For AlGa4InN6 (Cmmm), a uniaxial stress of -2.985 GPa is wanted, within 0.500 GPa. The strain along [001] under uniaxial stress that gives it is found from HSE06 calculations in the unnamed code. No settings other than -1.6, -0.8, +0.8 and +1.6 % can be used for the runs.

The starting point is -1.6 %. There, -4.344 GPa is found. The present value is too low. The side to search is set by a known relation: more stretching needs more tensile stress. Accordingly -0.8 % is used. It yields -2.087 GPa. Between -1.6 % and -0.8 %, no further settings are available. The target of -2.985 GPa falls between their results, but neither is within the tolerance. The closer value, -2.087 GPa, is given by -0.8 %. By a straight line between the two results, the target would be reached at about -1.12 %.